Which of 12 crystals that contain gold has a minimum direct gap of 0.6 eV, within 0.1 eV, is determined by calculating the minimum direct gap for one candidate at a time with PBE in GPAW. All structures had previously been relaxed using r2SCAN.

Known values of mean atomic mass for all candidates are given in the following table.

| candidate | mean atomic mass (u) |
|---|---|
| Cs3AuSe (P6_3/mmc) | 134.93 |
| Rb3AuO (Pm-3m) | 93.87 |
| Cs3AuS (P6_3/mmc) | 125.55 |
| Au2O3 (Fdd2) | 88.39 |
| CsAuSe (Cmcm) | 136.28 |
| Cs3AuTe (P6_3/mmc) | 144.66 |
| Li3AuO (Pm-3m) | 46.76 |
| Cs4Au6S5 (P31m) | 124.92 |
| AuTeI (P2_1/c) | 150.49 |
| CsLiAu2Cl6 (I-4m2) | 74.65 |
| K3AuO (Pm-3m) | 66.05 |
| Au3AsS3 (R3m) | 108.86 |

Among crystals that contain gold, a higher mean atomic mass has mostly gone with a larger minimum direct gap in earlier results. The choice of candidate is guided by this. Calculation of the first candidate, Cs3AuTe, yields 2.0 eV. With the result too high, CsLiAu2Cl6 is calculated next, as its mean atomic mass of 74.65 u is lower. The value obtained is 0.5 eV. This crystal is therefore the one sought, and the search ends after two runs.